**Finding the strain along [010] under uniaxial stress that gives ZrHf3Te4Se3S (Cm) a chosen volume per atom**

The aim is to find the strain along [010] under uniaxial stress at which ZrHf3Te4Se3S (Cm) has a volume per atom of 26.61 Å³, within 0.02 Å³. The runs use PBE+D3(BJ) in VASP. Calculations are available only at -0.8, 0, +0.8 and +1.6 %.

At 0 %, the first result is 26.37 Å³. The result so far was too low. Since stretching a crystal usually gives it more volume, the next run used +1.6 %. It gave 26.62 Å³. The result lies within the tolerance. No further runs were needed.